**Finding the pressure that gives NbAlAs2Cl2 (P2/m) a chosen lattice parameter c**

Here the task is to find the pressure that brings the lattice parameter c of NbAlAs2Cl2 (P2/m) to 6.6796 Å, with a tolerance of 0.0100 Å. The runs are done with r2SCAN+D3(BJ) in VASP 6.6.1. For this question I work with the settings 0, 2, 4 and 8 GPa only, because those are the ones at which a run can be done.

Starting at 4 GPa, I find 6.5623 Å. The current result is too low. I use the fact that pressure usually shortens the lattice parameters, so 2 GPa is the natural next step. It gives 6.6142 Å. Drawing a straight line through the last two results, I expect the target near -0.5 GPa. I take the closest available setting, 0 GPa, and get 6.6769 Å. The result lies within the tolerance of the target, so I am done after three runs.